The aim is to find the strain along [001] under uniaxial stress that brings the mean nearest-neighbour distance of C (diamond) to 1.532 Å, to within 0.001 Å. Calculations use GFN1-xTB in tblite 0.8.0. We can run at -3, -2, -1 and 0 % only.

The first run, at 0 %, gives 1.535 Å. The value so far is too high. Since stretching a crystal usually moves its atoms apart, the next run uses -2 %, which gives 1.529 Å. A straight line through the last two runs reaches the target at about -1.0 %. The nearest available setting is -1 %, which gives 1.532 Å. That is close enough to the target of 1.532 Å, and the search stops here.